Here we search 14 crystals of space group R-3m for one whose minimum direct gap comes to 3.561 eV within 0.200 eV. Calculations with HSE06@PBE in GPAW are run for one candidate at a time. Keep in mind that a different method, PBEsol, was used to relax the crystal structures before these calculations were done. The table below gives the known mean atomic mass of each candidate.

| candidate | mean atomic mass (u) |
|---|---|
| K4HgP2 | 60 |
| LiYS2 | 40 |
| Sr2PCl | 60 |
| Ag2BrCl | 83 |
| Cs2MgS2O6 | 41 |
| Cs2CdS2O6 | 49 |
| K4CdP2 | 47 |
| Ca2PBr | 48 |
| TlBiS2 | 119 |
| K4ZnP2 | 41 |
| Si5GeN8 | 23 |
| LuSeF | 91 |
| Zn2Al3GaO8 | 29 |
| Sr2Ga2HgO6 | 56 |

Our choice was guided by earlier results for crystals of space group R-3m, which show that those with a higher mean atomic mass mostly have a smaller minimum direct gap.

1. Our first choice is K4ZnP2, with a calculated minimum direct gap of 1.764 eV.
2. We need to bring the value up, so the next crystal should have a lower mean atomic mass. We pick Si5GeN8 (23 u) and get 3.708 eV.

This is the crystal we were looking for, so the search ends here after two runs.